Determination of the biaxial strain in the (110) plane at which SrF2 (fluorite) attains a specified static permittivity

For SrF2 (fluorite), the biaxial strain in the (110) plane is to be found at which the static permittivity equals 7.56 within 0.07. Runs are made with PBEsol in VASP. No settings other than -1.2, 0, +1.2 and +2.4 % are available for runs.

Starting at 0 %, the calculation yields 7.08. Too low a value is obtained, and with one run alone the direction cannot be judged. A second run at +2.4 % gives 7.73. The results at 0 % and +2.4 % bracket the target. The next run, at +1.2 %, yields 7.36. Although the target of 7.56 lies between the results for the adjacent settings +1.2 % and +2.4 %, both results are outside the tolerance, and the search is closed without a match. The closest value, 7.73, is obtained at +2.4 %. Interpolating linearly between the two results gives about +1.8 % for the target.

The calculations referred to above are collected in the table that follows, listed in sequence.

```
strain (%)  static relative permittivity
0                                   7.08
2.4                                 7.73
1.2                                 7.36
```